Biaxial strain in its plane needed for a given film height in Cu2WS4 (single layer)

Search over biaxial strain in its plane for Cu2WS4 (single layer). Target film height: 2.600 Å ± 0.004 Å. Method rev-vdW-DF2, program CP2K 2026.2. The grid of settings is fixed at 0, +1, +2 and +4 %, so every run has to use one of these.

Run 1: 0 %, result 2.636 Å. Run one sat at the edge of the available settings and came out too high. With one side left to search, +1 % is next. Result: 2.613 Å. Straight-line estimate: +1.6 %. Next run at +2 %, the nearest available, returns 2.591 Å. Between +1 % and +2 % there is no further setting, and neither hits 2.600 Å within tolerance. Best result: +2 %, at 2.591 Å. Interpolating linearly between the two gives about +1.6 % for the target.